Finding the pressure at which RbMnCuN2 (P-4m2) reaches a target mean nearest-neighbour distance

The task is to tune the pressure for RbMnCuN2 (P-4m2) until its mean nearest-neighbour distance is 2.1740 Å, give or take 0.0020 Å. Each run is a PET-OMat-S calculation in UPET. Runs are possible only at 0, 1.5, 3, 4.5 and 6 GPa.

The first run is at 0 GPa. It gives 2.1866 Å. The value so far is too high. Since pressure usually brings the atoms closer together, the next setting is 3 GPa. It gives 2.1598 Å. Draw a straight line through the last two points. It hits the target near 1.4 GPa. The next run is at 1.5 GPa and gives 2.1726 Å. The tolerance is met, and no further run is needed.